The search covers 14 crystals of four elements, with the goal of a volume per atom of 32.46 Å³ to within 0.80 Å³. Candidates are calculated one by one with PET-OMAD-S as implemented in UPET. For all candidates, the mean atomic mass is available in advance, as shown below.

```
candidate            mean atomic mass (u)
GaInAsP (P-4m2)                        73
Si3Ge2Sn3C4 (Cm)                       53
Li4Mg4BiAs3 (P-43m)                    47
NbSiGeC (R3m)                          51
In6AsPN4 (P3m1)                        71
HfTi2PbS6 (P4/mmm)                     67
TaVWC3 (P3m1)                          75
AlIn2As2P (I-4m2)                      73
ZnHg2PbTe4 (R3m)                      148
BaMgC2O6 (R-3c)                        28
Zn3CdHgTe5 (Cm)                       115
TiVSi3Ge (C2)                          43
Ba2Cu2AsP (P-6m2)                      85
Cd2Hg2Te3Se (R3m)                     136
```

Among crystals of four elements, a higher mean atomic mass has mostly gone with a larger volume per atom in earlier results, and the search makes use of this.

1. The calculation for HfTi2PbS6, the first candidate, gives 19.37 Å³.
2. Since the result is below the target, a crystal with a higher mean atomic mass is chosen next. This is Zn3CdHgTe5, whose mean atomic mass is 115 u, and its result is 30.40 Å³.
3. The last two results, joined by a straight line, indicate a mean atomic mass of about 124 u. The next candidate is therefore Cd2Hg2Te3Se, whose mean atomic mass of 136 u is closest, and the calculation gives 32.95 Å³.

This is close enough to the target of 32.46 Å³, and the search among the crystals ends here.